Our question concerns KCl (rock salt): which pressure yields a linear thermal expansion coefficient at 300 K of 10.33 ×10⁻⁶/K within 1.00 ×10⁻⁶/K? We proceed by running PET-OMAD-S calculations in UPET 0.3.1. Since calculations could be done at 0, 2, 4 and 8 GPa only, the question must be answered among these values.

The first run, at 0 GPa, gives 40.18 ×10⁻⁶/K. The first run used a setting at the end of the available range, and its result was too high. Only settings on one side therefore remain, and the next to try is 4 GPa, which gives 18.88 ×10⁻⁶/K. Still short of the target, we push on to 8 GPa, where the result is 10.27 ×10⁻⁶/K. We have thus reached 10.33 ×10⁻⁶/K within the tolerance, and the search finishes here.

The runs described above are listed below in the order in which they were carried out.

| pressure (GPa) | linear thermal expansion at 300 K (×10⁻⁶/K) |
|---|---|
| 0 | 40.18 |
| 4 | 18.88 |
| 8 | 10.27 |